**Finding a target minimum direct gap among crystals that contain aluminium**

We search 10 crystals that contain aluminium for a minimum direct gap of 2.1 eV, within 0.1 eV. Each candidate is calculated in turn with LDA in GPAW 26.7.0.

The table below gives the formation energy of every candidate. These values come from earlier calculations.

```
candidate          formation energy (eV/atom)
AlInO3 (R32)                           -2.562
AlBN2 (P3m1)                           -1.235
Al4Ge (R-3m)                            0.303
LiAlBr4 (Cmmm)                         -1.516
Al2GaP3 (I-4m2)                        -0.535
AlIn2Sb3 (I-4m2)                       -0.111
Al3Ga3AsP5 (P3m1)                      -0.466
AlB3P4 (P-43m)                         -0.228
AlIn3O6 (R3)                           -2.226
YAlO3 (P3m1)                           -3.375
```

In earlier results for crystals that contain aluminium, the formation energy and the minimum direct gap mostly move in opposite directions. A higher formation energy thus points to a smaller minimum direct gap. This guides the choice.

The first candidate is AlInO3. Its minimum direct gap comes out at 3.0 eV.

Too high. The next candidate should have a higher formation energy. AlIn3O6, at -2.226 eV/atom, gives 2.0 eV.

This meets the target of 2.1 eV, so the search ends here.